At what biaxial strain in the (001) plane does the density of YTaO4 (P2/c) come to 7.169 g/cm³? A result within 0.010 g/cm³ is accepted, and each run is made with PBE in VASP 6.6.1. It is assumed that runs are possible at -0.8, 0, +0.8 and +1.6 % and at no other settings.

The first run, at 0 %, gives 7.335 g/cm³. The next setting is fixed by the observation that stretching a crystal usually lowers its density. As the present value is too high, the run is made at +1.6 %. It gives 7.175 g/cm³. The target of 7.169 g/cm³ is thus met within the tolerance, and the search is complete after two runs.